Using Quantum ESPRESSO with PBE, the workflow calculates the net spin moment per atom of 17 films that contain palladium one by one until it finds a value of 1.72 μB, within 0.06 μB. The following table gives the density of states near the Fermi level of the candidates, taken from calculations made earlier.

\begin{tabular}{lrrr}
\hline
candidate & crystal structure & film & DOS within 0.2 eV of the Fermi level (states/eV per atom) \\
\hline
Co6Pd(100) & C2/m & 8.4 Å & 1.069 \\
Ni3Pd2(110) & I4/mmm & 7.6 Å & 1.732 \\
FePd(11-20) & WC type & 6.8 Å & 0.925 \\
NiPd(10-10) & P-3m1 & 7.0 Å & 1.749 \\
Ni2Pd7(110) & – & 12 Å, Ni at the surface & 1.652 \\
FeCoPd(100) & I4mm & 4.3 Å & 0.936 \\
FeCo2Pd(110) & P4mm & 5.6 Å & 1.017 \\
FeCo2Ni2Pd(001) & – & 12 Å, Pd at the surface & 1.065 \\
Ni3Pd(111) & Cu3Au type & 6.3 Å & 1.973 \\
NiPdPt2(110) & Pmmm & 6.7 Å & 1.785 \\
Ni3PdPt(100) & – & 8 Å, Pd at the surface & 1.639 \\
Co4Pd(010) & Immm & 7.1 Å & 1.223 \\
Co2Pd(110) & I4/mmm & 5.6 Å & 1.107 \\
CoNiPd(11-20) & P3m1 & 5.3 Å & 1.245 \\
Fe3CoPd(0001) & – & 8 Å, Pd at the surface & 0.957 \\
NiPdIr(0001) & – & 13 Å, Pd at the surface & 1.467 \\
NiAg2Pd(110) & Pmmm & 4.6 Å & 1.077 \\
\hline
\end{tabular}

Since, among films that contain palladium, the net spin moment per atom has mostly been smaller where the density of states near the Fermi level is higher, the workflow takes this into account when choosing the next candidate. For Co6Pd(100), the first crystal calculated, the net spin moment per atom is 1.58 μB. This is too low, so the next candidate should have a lower density of states near the Fermi level. The choice is FeCo2Pd(110), whose density of states near the Fermi level is 1.017 states/eV per atom, and it gives 1.72 μB. The result matches the target of 1.72 μB within the tolerance, so the search stops with this crystal.